The question is which of 13 crystals of space group F-43m has a maximum atomic spin moment of 3.272 μB, within 0.080 μB. I answer it by calculating the candidates one after another with r2SCAN in the unnamed code.

Earlier calculations already provide the mean nearest-neighbour distance of each candidate. I list these values here.

```
candidate	mean nearest-neighbour distance (Å)
FeCoPt2	2.6298
TiNi4PbO8	1.9599
MnCoOsSi	2.5054
InAgPdRe	2.8062
Fe2IrSn	2.6649
FeCoNi2	2.4275
BaCaAlRuO6	2.0861
Fe2RuSn	2.6475
GaFe2Pt	2.5810
Cu6SiO8	1.8158
MnCoRhGe	2.5520
MnCoIrGe	2.5650
InFeAgPd	2.7720
```

I used a trend from earlier results for crystals of space group F-43m. Those with a larger mean nearest-neighbour distance mostly also have a larger maximum atomic spin moment.

1. The first candidate is TiNi4PbO8, with a maximum atomic spin moment of 1.621 μB.
2. The value is below the target. I therefore chose MnCoOsSi, with its larger mean nearest-neighbour distance of 2.5054 Å, and got 3.012 μB.
3. A straight line through the last two results puts the target at a mean nearest-neighbour distance of about 2.6074 Å. Of the remaining candidates, FeCoPt2 comes nearest (2.6298 Å), and it gives 3.292 μB.

This crystal meets the target of 3.272 μB, and I stopped the search here.